The target is a minimum direct gap of 6.454 eV for AlHO2 (Pmn2_1), within 0.060 eV. To find the pressure that gives it, runs with PBE+D3 in SIESTA were made. Calculations can only be run at 0, 2.5, 5 and 10 GPa.

The search begins at 0 GPa, which gives 5.957 eV.

Because the opening run already used the outermost setting and came out too low, the search could move in one direction only. The next run used 2.5 GPa, with the result 6.138 eV.

A straight line through the last two runs reaches the target at about 6.9 GPa. The nearest available setting is 5 GPa, which gives 6.328 eV.

Right direction, not far enough. Going further, to 10 GPa, gives 6.617 eV.

Here no available setting meets the tolerance. The target of 6.454 eV falls between the results for the adjacent settings 5 GPa and 10 GPa. The closest result is 6.328 eV, from 5 GPa. On a straight line between the two, the target would lie at about 7.2 GPa.